The goal is a maximum zone-centre phonon frequency without LO shift of 754.73 cm⁻¹, within 20.00 cm⁻¹. We test 11 crystals that contain germanium one by one, using PET-OMat-S in UPET. The bulk modulus of the candidates, from earlier calculations, is listed below.

```
candidate           bulk modulus (GPa)
Mn6ZnGeC2 (P4/mmm)               137.3
Ni2Pt2Si3Ge (P4mm)               154.3
Ge5SnN8 (R-3m)                   189.1
Ti3CoPd2Ge3 (Amm2)               149.7
Ni3PdGe4 (Pm)                    129.2
ZrCo6Ge5Sn (P-6m2)               162.0
CdAuGe8 (Cmmm)                    56.9
PdPtGe (I-4m2)                   155.0
HfZn2Ge (P4/mmm)                  93.5
Fe6GeAs (R-3m)                   160.1
Cd2SiGeO6 (R-3)                  196.7
```

Earlier results for crystals that contain germanium show that a higher bulk modulus mostly goes with a higher maximum zone-centre phonon frequency without LO shift. This guides the choice.

The first candidate is Fe6GeAs. Its maximum zone-centre phonon frequency without LO shift comes out at 264.29 cm⁻¹.

Since this is too low, a crystal with a higher bulk modulus is taken next: Cd2SiGeO6, with a bulk modulus of 196.7 GPa, which gives 736.74 cm⁻¹.

The result is close enough to 754.73 cm⁻¹, so this is the crystal looked for.